Which of 8 crystals of space group C2/m has a formation energy of -0.34 eV/atom, within 0.08 eV/atom? We calculate the formation energy with r2SCAN in VASP, one candidate at a time.

The following table collects the mean nearest-neighbour distance of each candidate from earlier calculations.

\begin{tabular}{lr}
\hline
candidate & mean nearest-neighbour distance (Å) \\
\hline
FeRuBi2O6 & 2.03 \\
Mg2GeSnO6 & 1.98 \\
Zr2TaMoC4 & 2.25 \\
Ti2V2CN & 2.02 \\
YScN2 & 2.30 \\
CuPt & 2.59 \\
W3Mo2 & 2.74 \\
Zn3Te2Se & 2.67 \\
\hline
\end{tabular}

Earlier results for crystals of space group C2/m show that those with a larger mean nearest-neighbour distance mostly have a higher formation energy. We can use this to guide our choice.

The first candidate is Zr2TaMoC4, and its formation energy comes out as -0.74 eV/atom. To bring the value up toward the target, we try YScN2, with a larger mean nearest-neighbour distance of 2.30 Å. The result is -2.06 eV/atom. Against our expectation, YScN2 gives a result further from the target. Clearly more than the mean nearest-neighbour distance matters here, and we carry on. Since the value falls short, we look for a larger mean nearest-neighbour distance. Zn3Te2Se has 2.67 Å, and its result is -0.31 eV/atom. This is within the tolerance of the target, so this crystal is the one we were looking for.